Strain along a shortest lattice vector under uniaxial stress as a control on the minimum optical phonon frequency of WS2 (single layer)

We sought the strain along a shortest lattice vector under uniaxial stress at which the minimum optical phonon frequency of WS2 (single layer) reached 281 cm⁻¹ to within 1 cm⁻¹, using PBE calculations in GPAW. Only the settings 0, +1.5, +3 and +4.5 % were accessible to the calculations.

A first run at 0 % gave 287 cm⁻¹. Because the first run, at an extreme setting, already gave a value that was too high, the search could only move in one direction. +1.5 % came next and gave 284 cm⁻¹. Following a straight line through the previous two runs to about +3.0 %, we ran at the nearest setting, +3 %, and obtained 281 cm⁻¹. This met the target of 281 cm⁻¹ within the tolerance after three runs in total.